One candidate at a time, PBEsol runs in Quantum ESPRESSO look for a crystal among 9 films with (11-20) faces with an ionisation energy of 6.24 eV, within 0.06 eV.

The table lists the band gap of each candidate, as known from earlier calculations.

| candidate | crystal structure | film | band gap (eV) |
|---|---|---|---|
| CdPb3S4(11-20) | R-3m | 6.1 Å | 0.3 |
| GaTlAsP(11-20) | P3m1 | 6.1 Å | 0.4 |
| AlP(11-20) | wurtzite | 9.6 Å | 1.8 |
| In5SbAs3P(11-20) | R3m | 6.5 Å | 0.4 |
| MgHgO2(11-20) | P3m1 | 6.7 Å | 1.6 |
| InAuTe2(11-20) | P3m1 | 9.1 Å | 0.9 |
| BaAlSiH(11-20) | P3m1 | 8.6 Å | 0.5 |
| ZnGeO3(11-20) | R3c | 5.0 Å | 1.3 |
| AlInP2(11-20) | R3m | 10.0 Å | 1.0 |

Since a larger band gap has mostly meant a higher ionisation energy for films with (11-20) faces in earlier results, the next candidate is picked by its band gap.

The first candidate, InAuTe2(11-20), gives 5.09 eV. To go up, the next choice is MgHgO2(11-20), whose band gap of 1.6 eV is larger. It gives 6.26 eV. That matches the target of 6.24 eV, so this is the crystal sought, found after two runs.